We search 11 films that contain gold for one with a surface energy of 1.739 J/m², within 0.020 J/m², computing candidates one by one with EAM in LAMMPS 22 Jul 2025. Known values of the mean nearest-neighbour distance, taken from earlier calculations, are given for all candidates in the table.

```
candidate     crystal structure    film  mean nearest-neighbour distance (Å)
AgAu2(0001)           CdI2 type  14.1 Å                                2.841
CuAu(100)                  Pmmn   4.2 Å                                2.535
Cu3Au2(001)                C2/m  11.1 Å                                2.557
AuPd(100)                P4/nmm   5.7 Å                                2.696
Cu3Au(111)           Cu3Au type   6.4 Å                                2.574
NiAu2Pd(110)             P4/mmm   4.1 Å                                2.599
Ag3Au(11-20)               R-3m   8.6 Å                                2.782
Ag5Au4(110)              I4/mmm   6.1 Å                                2.793
Ag2Au(10-11)          CdI2 type   7.2 Å                                2.805
AgAu5(100)                 C2/m   7.2 Å                                2.808
NiAu(10-10)                R-3m   5.7 Å                                2.561
```

For films that contain gold, earlier results mostly pair a larger mean nearest-neighbour distance with a lower surface energy. Candidates are picked with this in mind.

For Cu3Au2(001), the first candidate, the result is 1.495 J/m². Since the result falls short, the next pick has a smaller mean nearest-neighbour distance: CuAu(100) at 2.535 Å, yielding 1.727 J/m². That matches the target of 1.739 J/m², and the search among crystals stops here.